Of 9 single layers, which reaches an electron affinity of 4.40 eV, within 0.04 eV? Calculations with r2SCAN in GPAW answer this, one candidate at a time. The structures used here were relaxed with PBE+D3(BJ) in advance. For each candidate, the band gap from earlier calculations is:

| candidate | band gap (eV) |
|---|---|
| Hf3Te2SeS3 | 0.392 |
| LiBiBr4 | 2.899 |
| PtSnSe2S2 | 1.442 |
| WSe2 | 1.791 |
| GaCuBr4 | 0.555 |
| Hf2TiS6 | 0.823 |
| InS | 2.293 |
| Cr2SiGeTe6 | 0.628 |
| ZrS2 | 1.427 |

For single layers, earlier results link a larger band gap to a smaller electron affinity in most cases. The choice follows this rule. First candidate: Cr2SiGeTe6. Its electron affinity comes out as 4.46 eV. This is too high, so the next candidate has a larger band gap: Hf2TiS6, with 0.823 eV. It gives 5.62 eV. The result for Hf2TiS6 moved away from the target, against the rule of thumb, so band gap is not all that counts. To bring the result down, I went to InS, which has a larger band gap (2.293 eV). Its result was 4.41 eV. This is within the tolerance, and the search stops at this crystal after three runs.